### Searching crystals of space group P3m1 for a specified minimum optical phonon frequency

Among 14 crystals of space group P3m1, one with a minimum optical phonon frequency of 32.08 cm⁻¹ to within 1.00 cm⁻¹ is sought. Candidates are calculated one after another, using LDA in CP2K.

The mean nearest-neighbour distance of each candidate is known from earlier calculations and is listed below.

| candidate | mean nearest-neighbour distance (Å) |
|---|---|
| Al3BiSbAs | 2.5577 |
| Hg4TeSeS2 | 2.5739 |
| AlGa2Sb2As | 2.5322 |
| Al2GaSb2P | 2.4882 |
| AlGa2As3 | 2.4335 |
| Al2GaIn3P6 | 2.4089 |
| Si5Pb | 2.3686 |
| Ga3AlAs4 | 2.4321 |
| Al4SbAs2P | 2.4367 |
| Al4Sb3As | 2.5629 |
| TiSeS | 2.4234 |
| Al2InAsP2 | 2.4111 |
| Al2BiAs | 2.5314 |
| In3P2N | 2.3395 |

Earlier results for crystals of space group P3m1 show that those with a larger mean nearest-neighbour distance mostly have a lower minimum optical phonon frequency. This guides the choice of candidates.

1. The search begins with Al4SbAs2P, which gives 48.73 cm⁻¹.
2. This is above the target, so a crystal with a larger mean nearest-neighbour distance is taken next: Al2GaSb2P, with a mean nearest-neighbour distance of 2.4882 Å. It gives 46.00 cm⁻¹.
3. The result is too high. The next candidate therefore has a larger mean nearest-neighbour distance: Al2BiAs, at 2.5314 Å, which gives 30.45 cm⁻¹.

With a target of 32.08 cm⁻¹, the search yields no match after three runs. The results and the guiding rule indicate a mean nearest-neighbour distance between 2.4882 Å and 2.5314 Å for the wanted crystal, but the untried candidates all lie outside this interval. The result nearest to it was that of Al2BiAs, 30.45 cm⁻¹.